### The mean nearest-neighbour distance of crystals of three elements and the selection of a candidate

This section seeks, among 10 crystals of three elements, one whose mean nearest-neighbour distance is 2.61 Å within 0.06 Å. Each candidate is calculated in turn with PBEsol in VASP.

Already known for all candidates, the mean atomic mass is collected in the table below.

| candidate | mean atomic mass (u) |
|---|---|
| LiAg7O4 (C2/m) | 68.8 |
| Cs3KBr4 (Pm-3m) | 94.7 |
| BeAlCo2 (Heusler) | 38.5 |
| TiV2C3 (Immm) | 31.0 |
| GaInAs2 (R3m) | 83.6 |
| Y2Ga3N5 (I4/mmm) | 45.7 |
| Mg3TeSe2 (P-3m1) | 59.7 |
| Al5BO (C2) | 23.1 |
| Cs5Br2Cl3 (Cmmm) | 93.1 |
| KNaTe (Pnma) | 63.2 |

For crystals of three elements, earlier results indicate that a higher mean atomic mass usually comes with a larger mean nearest-neighbour distance. The search uses this as a guide. With Cs3KBr4 as the first candidate, the result is 3.54 Å. Since the value is too high, a crystal with a lower mean atomic mass is chosen next. This is Mg3TeSe2, with 59.7 u, and it gives 2.78 Å. Linear estimation from the last two results gives a mean atomic mass of about 51.9 u. Of the remaining crystals, Y2Ga3N5, at 45.7 u, lies nearest, and it yields 2.03 Å. Taken together, the three runs narrow the expected mean atomic mass of the wanted crystal to the range between 45.7 u and 59.7 u, with 2.61 Å as the aim. None of the candidates not yet tried lies in that range, so the search stops here. The closest value obtained was 2.78 Å, for Mg3TeSe2.